An effective hole mass of 0.33 mₑ, within 0.01 mₑ, was sought among 10 crystals that contain selenium by calculating one candidate at a time with r2SCAN+rVV10 in VASP. Prior to these calculations, the structures were relaxed with r2SCAN. The minimum direct gap of each candidate, as known from earlier calculations, is listed in the following table.

| candidate | structure | minimum direct gap (eV) |
|---|---|---|
| ZnPbSeS | P3m1 | 1.306 |
| Zn3Te2Se | P3m1 | 1.126 |
| Zn3Cd2SeS4 | R3m | 1.685 |
| ZnIn4CdSe8 | C2 | 1.392 |
| Cd4Te3Se | P3m1 | 0.775 |
| CdCu2SiTe3Se | Cm | 0.637 |
| Al4SeC2S | I-4 | 1.827 |
| MgZnSeS | P3m1 | 2.327 |
| Cd5TeSe2S2 | I-4m2 | 0.873 |
| Ga2In2Te3Se | Fmm2 | 0.691 |

Among crystals that contain selenium, a larger minimum direct gap has been found in earlier results to go mostly with a larger effective hole mass, and the choice of candidates was guided accordingly.

A value of 0.28 mₑ was obtained for the first candidate, Cd5TeSe2S2.

A crystal with a larger minimum direct gap was needed after this low value, and Zn3Te2Se, at 1.126 eV, was calculated, giving 0.29 mₑ.

A straight line through the last two results places the target at a minimum direct gap of about 2.138 eV. Of the remaining candidates, MgZnSeS comes nearest (2.327 eV), and it gave 0.46 mₑ.

The two most recent results, joined by a straight line, point to a minimum direct gap of roughly 1.409 eV. ZnIn4CdSe8, with 1.392 eV, is the nearest remaining candidate, and its calculation gave 0.33 mₑ.

With this, the sought crystal was found after four runs in total.